For HfSiO4 (P-42_1m), we look for the pressure that gives a lattice parameter a of 4.440 Å, accepting a deviation of 0.003 Å. The runs are done with GPAW at the PBEsol level. Each run must use one of the settings 0, 2.5, 5 and 10 GPa. Other settings are not available.

The starting point is 0 GPa, with a result of 4.509 Å. Known from physics: pressure usually shortens the lattice parameters. With the current value too high, the search moves to 2.5 GPa and obtains 4.491 Å.

The last two runs, joined by a straight line, point to roughly 9.6 GPa. At 10 GPa, the nearest setting available, the result is 4.441 Å. With this, the target of 4.440 Å is met within the tolerance, and the search stops.